Controlling the transverse speed of sound of Si (diamond) through the share of Si replaced by Ge

To locate the share of Si replaced by Ge giving a transverse speed of sound of 3.8 km/s (within 0.1 km/s) for Si (diamond), a series of Tersoff calculations was run in LAMMPS 22 Jul 2025. The grid of settings comprised 0, 25, 50, 87.5 and 100 % only.

A first calculation was made at 0 % and gave 4.7 km/s.

Since the result from the extreme setting used first was too high, all remaining candidates lay on one side of it. The run with 50 % followed and yielded 3.8 km/s.

With this result inside the tolerance, the search ended.